Using PBEsol in VASP 6.6.1, we search for the pressure at which the mean nearest-neighbour distance of Ta (bcc) equals 2.824 Å to within 0.003 Å. In answering this, we are restricted to the settings at which a run can be made, namely 0, 4, 8, 12 and 16 GPa.

The first run, at 0 GPa, gives 2.843 Å.

We know that pressure usually brings the atoms closer together. With the current value too high, this points us toward 8 GPa, and the run there gives 2.809 Å.

The straight line through the two most recent runs crosses the target at about 4.5 GPa. Taking the closest available setting, 4 GPa, we find 2.825 Å.

That falls within the tolerance, so no further runs are needed, and the search is complete after three runs.